We look for the pressure at which KNb2BiO6 (P4/mmm) has a mean nearest-neighbour distance of 2.1402 Å. A result within 0.0030 Å of this counts as a match. All runs use PET-MAD-S 1.6 in UPET 0.3.1. We cannot choose any setting we like here. The only ones we can run are 0, 2.5, 5 and 10 GPa.

As a starting point we choose 10 GPa, and the calculation gives 2.1343 Å. At this point the result is too low. Here a basic fact helps us: pressure usually brings the atoms closer together. Following it, we choose 2.5 GPa for the next run and obtain 2.1590 Å. The results at 2.5 GPa and 10 GPa lie on either side of the target. A setting between them, 5 GPa, is the natural next choice. It gives 2.1503 Å. Between 5 GPa and 10 GPa there is no further setting to try, and the target of 2.1402 Å falls between their results. Since neither lies within the tolerance, no setting matches. Of the two, 10 GPa comes closest, giving 2.1343 Å. Joining the two results by a straight line, we would reach the target at about 8.2 GPa.